For Ba2ZrTaO6 (P4/mmm), the density should reach 7.371 g/cm³, within 0.008 g/cm³. The strain along [100] under uniaxial stress needed is found with PBE in VASP. Calculations are available only at -2, -1, 0, +1 and +2 %.

Starting at 0 %, the value is 7.291 g/cm³.

So far the result is too low, and stretching a crystal usually lowers its density. The search therefore continues with −2 %, giving 7.372 g/cm³.

That is close enough to 7.371 g/cm³. The search needed two runs in all.

Interpolating between the runs gives about −1.98 % for exactly 7.371 g/cm³.